We sought which of 11 crystals that contain hafnium has a band gap of 3.80 eV, within 0.20 eV, calculating the band gap one candidate at a time with r2SCAN+rVV10 in the unnamed code.

The table below gives the known mean atomic mass for all candidates.

| candidate | structure | mean atomic mass (u) |
|---|---|---|
| SrHfBr6 | Fm-3m | 93.2 |
| HfO2 | P4_2/nmc | 70.2 |
| Hf2N2O | C2/m | 80.2 |
| HfSi | Pnma | 103.3 |
| Hf2Ge | I4/mcm | 143.2 |
| HfO2 | CdI2 type | 70.2 |
| Hf2S | P6_3/mmc | 129.7 |
| HfO2 | P4_2/mnm | 70.2 |
| Hf2N2O | Cc | 80.2 |
| Ba2HfO4 | I4/mmm | 73.9 |
| HfTeS | P3m1 | 112.7 |

For crystals that contain hafnium, earlier results indicate that the band gap is mostly smaller where the mean atomic mass is higher. We use this to guide the choice. A first calculation for HfO2 (P4_2/nmc) gives 5.22 eV. As the result is too high, SrHfBr6 was taken next because of its higher mean atomic mass, 93.2 u, and it gives 3.34 eV. Being too low, this led us to a candidate with a lower mean atomic mass, namely Hf2N2O (C2/m) (80.2 u), for which the calculation gives 2.36 eV. Contrary to the rule of thumb, the result for Hf2N2O (C2/m) moved away from the target, which shows that the mean atomic mass alone does not determine the outcome. As the result is too low, Ba2HfO4 was taken next because of its lower mean atomic mass, 73.9 u, and it gives 3.76 eV. As this value agrees with 3.80 eV within the tolerance, this is the crystal sought, and the search ends here.